At what strain along [100] under uniaxial stress does SrSnS3 (Pnma) reach a band gap of 0.79 eV, within 0.02 eV? Calculations with PBEsol in GPAW 26.7.0 can answer that, as follows. Only the following settings can be run: 0, +1.5, +3 and +4.5 %.

I started at 0 %, which gives 0.68 eV. The first run used a setting at one end of the range, and its value came out too low. That leaves only the settings on one side, so the next run uses +3 %. It gives 0.82 eV.

The results at 0 % and +3 % bracket the target. A run at +1.5 %, in between, gives 0.74 eV. The search ends without a match. Settings +1.5 % and +3 % are neighbours, and their results bracket 0.79 eV, yet both fall outside the tolerance. Of the two, +3 % comes closest at 0.82 eV. Interpolating linearly between them puts the target at roughly +2.4 %.